## Finding the thickness of a film with (11-20) faces that gives GaAlN2 (P3m1) a desired mean nearest-neighbour distance

The question here is at which thickness of a film with (11-20) faces the mean nearest-neighbour distance of GaAlN2 (P3m1) reaches 1.8369 Å, within 0.0004 Å. Calculations with PET-MAD-S 1.6 in UPET 0.3.1 are used to answer it. Calculations are available only at the following settings: 4.7, 6.3, 7.9 and 9.4 Å.

Starting at 7.9 Å, the result is 1.8551 Å. Since the result is too high and one point says nothing about the trend, we add a run at 9.4 Å. It gives 1.8598 Å.

Since that step took us further from the target, we turn round and try 4.7 Å. It yields 1.8357 Å. The runs at 4.7 Å and 7.9 Å fall on either side of the target. A run at 6.3 Å, between the two, gives 1.8366 Å. The result at 6.3 Å, 1.8366 Å, is close enough to 1.8369 Å, so we stop here after four runs.